# Screening films with (010) faces that contain fluorine for a target minimum direct gap

Target: a minimum direct gap of 4.5 eV, within 0.1 eV, among 8 films with (010) faces that contain fluorine. Each candidate is calculated with PBEsol in Quantum ESPRESSO 7.5, one after the other.

The table below collects the mean nearest-neighbour distance of all candidates, as obtained in earlier calculations.

```
candidate     crystal structure                    film  mean nearest-neighbour distance (Å)
CaZnF4(010)                Cmmm                   3.5 Å                               2.0948
CaPbF4(010)              P2_1/m                   7.5 Å                               2.2662
CsSO2F(010)                Pnma                  12.6 Å                               1.8545
CaF2(010)                     –   7 Å, F at the surface                               2.2341
Ca2BrF3(010)                  –  7 Å, Br at the surface                               2.3176
PbF2(010)                  Pnma                   3.9 Å                               2.3109
ZnCdF4(010)                Cmmm                  14.0 Å                               2.0667
Ca2ClF3(010)                  –  7 Å, Cl at the surface                               2.2948
```

The choice of candidate follows a trend from earlier results for films with (010) faces that contain fluorine: where the mean nearest-neighbour distance is larger, the minimum direct gap is mostly larger as well.

1. Calculation of ZnCdF4(010) comes first and gives 2.7 eV.
2. Too low. The next candidate, PbF2(010), has a larger mean nearest-neighbour distance of 2.3109 Å and gives 4.5 eV.

At 4.5 eV, PbF2(010) meets the target of 4.5 eV. In total, two runs were needed.